Question: at which thickness of a film with (001) faces does the minimum direct gap of CO2 (P4_12_12) reach 6.45 eV, within 0.02 eV? Calculations with r2SCAN in the unnamed plane-wave code are used to find out. We can set up runs at 4.2, 7.1, 9.9 and 12.7 Å and at no other setting.

Run 1, at 4.2 Å, yields 6.05 eV.

With the first run at the end of the range and the result too low, the search can only go one way. 7.1 Å comes next and gives 6.30 eV.

Moving further in the same direction, to 12.7 Å, gives 6.48 eV.

Between 7.1 Å and 12.7 Å the value must cross the target. At 9.9 Å the result is 6.44 eV.

Done after four runs. The setting 9.9 Å gives 6.44 eV.